Using r2SCAN in VASP, we looked for the share of Be replaced by Zn at which the formation energy of BeF2 (P6_222) comes to -2.52 eV/atom, allowing a deviation of 0.07 eV/atom. Calculations are available only at 0, 33.3, 66.7 and 100 %, so the answer is limited to these settings.

The first run, at 0 %, gives -3.51 eV/atom. With the first run at an extreme setting giving too low a value, there was only one way to go, and 33.3 % was run next, giving -3.13 eV/atom. A linear estimate from the last two runs points to about 87 %. We used 100 %, as near to this as possible, and found -2.39 eV/atom. With the target between the values at 33.3 % and 100 %, we tried 66.7 %, between the two, which yields -2.76 eV/atom. Since the target of -2.52 eV/atom lies between the results for 66.7 % and 100 %, which are neighbours among the available settings, and neither is within the tolerance, the search finds no suitable setting. The best is 100 % with -2.39 eV/atom. A straight line through both results meets the target near 88 %.